**A target longitudinal speed of sound among crystals of space group Ima2**

I have 9 crystals of space group Ima2 to choose from and want one with a longitudinal speed of sound of 5.5 km/s, within 0.1 km/s. The longitudinal speed of sound is calculated with MACE-MPA-0 in MACE, candidate by candidate.

For every candidate I already know the mean atomic mass, as the following table shows.

```
candidate   mean atomic mass (u)
CoPdB                         59
In2AsP                        84
CoNiB                         43
GaAlSb2                       85
Cs2SiAsP                      80
NbAg3Te3Se                   110
FeSiPb                        97
Hf2TeS3                       97
Ba2ZnBiAs                    125
```

I choose the next candidate using a trend from earlier results: in crystals of space group Ima2, a higher mean atomic mass mostly comes with a lower longitudinal speed of sound. My first calculation is for CoNiB, and it gives 6.9 km/s. Too high, so the next candidate should have a higher mean atomic mass. I pick CoPdB, with 59 u, which gives 5.5 km/s. This crystal meets the requirement, so no further candidates need to be checked.